# Crystals that contain tellurium: selection by mean nearest-neighbour distance

The mean nearest-neighbour distance of 11 crystals that contain tellurium is calculated one by one with r2SCAN+D3(BJ) (VASP) until one reaches 2.64 Å within 0.02 Å.

Known mean atomic mass for all candidates:

| candidate | structure | mean atomic mass (u) |
|---|---|---|
| Sb4Te3Se3 | Pm | 111 |
| Zr3TaTe8 | P2/m | 123 |
| Sb2Te2Se | Cm | 116 |
| In3SbTe6 | R3m | 123 |
| In2TeSe | R3m | 109 |
| CdMoTeO6 | P-42_1m | 48 |
| Bi2Sb4Te8Se | Cm | 134 |
| TeCl2 | rutile | 66 |
| Hf2TeSeS2 | P-1 | 105 |
| Ga8Te3Se5 | P3m1 | 83 |
| Sn4Te3Se5 | P3m1 | 104 |

For crystals that contain tellurium, earlier results give a trend: where the mean atomic mass is higher, the mean nearest-neighbour distance is mostly larger. The choice of candidates follows this. First candidate: In3SbTe6. Mean nearest-neighbour distance: 2.95 Å. Too high, so the search moves to a lower mean atomic mass. Sn4Te3Se5, with 104 u, gives 2.88 Å. Above target, so lower mean atomic mass next: TeCl2, mean atomic mass 66 u, gives 2.63 Å. This is the crystal sought. Search closed.